Screening crystals of three elements for a target Debye temperature

Using MACE-MPA-0 in MACE, the Debye temperature is calculated for candidates from 14 crystals of three elements in turn until one lies within 20.00 K of 369.74 K.

The following table gives the known mean atomic mass of each candidate.

```
candidate,mean atomic mass (u)
ZrWSi4 (P2),64.6
NaZnP (P4/nmm),39.8
TaRuW (Amm2),155.3
Zr4Cr3N7 (C2/m),44.2
Si10GeC (Cm),30.5
Ta3C2N (R32),96.8
W3Si4Ge2 (Fmm2),89.9
SrMnSn2 (I4/mmm),95.0
SrCd2Sb2 (P-3m1),111.2
Si3Sn3Pb4 (Cm),126.9
GaIn3Sb4 (Pmm2),112.7
Ni3Ag3Sn2 (P4mm),92.1
FeCoAs2 (Pmn2_1),66.2
Zr3Hf3O2 (P1),105.1
```

The candidates are crystals of three elements. For such crystals of three elements, earlier results link a higher mean atomic mass with a lower Debye temperature in most cases. The choice relies on this link. The first calculation, for Zr3Hf3O2, yields a Debye temperature of 309.61 K. The value falls short of the target, so the search moves to a lower mean atomic mass. W3Si4Ge2, at 89.9 u, gives 547.92 K. Fitting a straight line to the last two points gives a target mean atomic mass near 101.3 u. Ta3C2N, with 96.8 u, is the nearest candidate left and gives 392.67 K. Result of the search: no match. To meet the target of 369.74 K, the wanted crystal should have a mean atomic mass between 96.8 u and 105.1 u, judging from the computed values and the rule used to choose candidates. No untried candidate lies in this range. The best result was 392.67 K, for Ta3C2N.